Let's find, for Si4GeSnN8 (Pm), the biaxial strain in the (001) plane at which the minimum direct gap is 4.862 eV, allowing 0.006 eV either way. The calculations are done with PBE0@PBE in GPAW. Before any of these calculations, the crystal structures had been relaxed with PBE, which is another method. The runs available to us cover -3, -2, -1 and 0 %, and nothing in between.

Our first run is at -2 %, and it returns 4.844 eV. Too low, then. With a single point there's no telling which direction helps, so we try -1 % and get 4.876 eV. Neither -2 % nor -1 % gets within the tolerance, even though 4.862 eV lies between their results and they are neighbouring settings. So no setting fits. -1 % is the nearer one at 4.876 eV, and a straight-line estimate gives about -1.4 %.